Task: find the strain along [001] under uniaxial stress at which the uniaxial stress of InNi2Sb (Pmma) reaches -1.92 GPa, within 0.20 GPa. Each run calculates the uniaxial stress with PBE in VASP 6.6.1. Calculations can be run at -2, -1, +1 and +2 % and at no other settings.

At -1 %, the first calculation gives -1.02 GPa. So far the value is too high. Given that more stretching needs more tensile stress, -2 % is run next and produces -2.00 GPa. With this result inside the tolerance, the search for -1.92 GPa is complete.